### On finding a specified formation energy among crystals that contain molybdenum

The target is a formation energy of -2.54 eV/atom, with a tolerance of 0.07 eV/atom, and the candidates are 13 crystals that contain molybdenum. Their formation energy is calculated individually with LDA in GPAW.

The following table lists the candidates together with their mean nearest-neighbour distance, taken from earlier calculations.

```
candidate  structure  mean nearest-neighbour distance (Å)
TiMoN2         P-6m2                                 2.11
NiMo2       fluorite                                 2.44
RuMo       CsCl type                                 2.64
WMoTe4        Pmn2_1                                 2.70
CoNiIrMo        Pmmm                                 2.55
BaMo2PbO8        I-4                                 1.89
Mo6Si2Ge       P-62m                                 2.54
W2MoN3         P-6m2                                 2.14
MoSi2           Fddd                                 2.53
TiMoC2         P-3m1                                 2.17
TaMoC2         P-3m1                                 2.20
ZrNbMoC2         R3m                                 2.16
HfMoC           P3m1                                 2.15
```

Earlier results for crystals that contain molybdenum show that those with a larger mean nearest-neighbour distance mostly have a higher formation energy. This guides the choice of the next candidate. Starting with TaMoC2, one obtains -0.13 eV/atom. The result exceeds the target. The next candidate is therefore TiMoN2, whose mean nearest-neighbour distance is smaller at 2.11 Å. Its result is -1.36 eV/atom. This is too high, so a crystal with a smaller mean nearest-neighbour distance is taken next: BaMo2PbO8, with a mean nearest-neighbour distance of 1.89 Å. It gives -2.49 eV/atom. This crystal is therefore the one sought, and the search ends.